The task was to find the pressure at which the volume per atom of TaSbP2I2 (P-6m2) reached 25.40 Å³, within 0.05 Å³. This was determined with PBE+D3(BJ) calculations in VASP. Runs were restricted to 0, 0.5, 1, 1.5 and 2 GPa.

The search started at 2 GPa, which gave 25.26 Å³.

It was known that pressure lowers the volume per atom. As the current value was too low, the search moved to 1.5 GPa, which gave 25.52 Å³.

The search ended without a match. 1.5 GPa and 2 GPa were adjacent settings whose results bracketed 25.40 Å³, yet both fell outside the tolerance. 1.5 GPa came closest at 25.52 Å³, and a straight line between the two results reached the target at roughly 1.73 GPa.